The search covers 12 crystals with the rock-salt structure. Its aim is a density of states near the Fermi level of 0.62 states/eV per atom, within 0.02 states/eV per atom. Each step is one calculation with r2SCAN-L in VASP. Already known for all candidates is the mean atomic mass. It appears in the table.

```
candidate  mean atomic mass (u)
CdO                          64
TaGe                        127
YSb                         105
InTe                        121
ZnS                          49
TaC                          96
HgS                         116
AlP                          29
PdTe                        117
TaO                          98
ZrN                          53
GaSe                         74
```

Among crystals with the rock-salt structure, a higher mean atomic mass mostly goes with a higher density of states near the Fermi level. This rule comes from earlier results. It is used to pick the next candidate.

1. First, TaC is calculated. It gives 0.32 states/eV per atom.
2. The target is higher. Hence TaGe is tried, whose mean atomic mass is higher at 127 u. Its value is 0.62 states/eV per atom.

This crystal is the one that was looked for.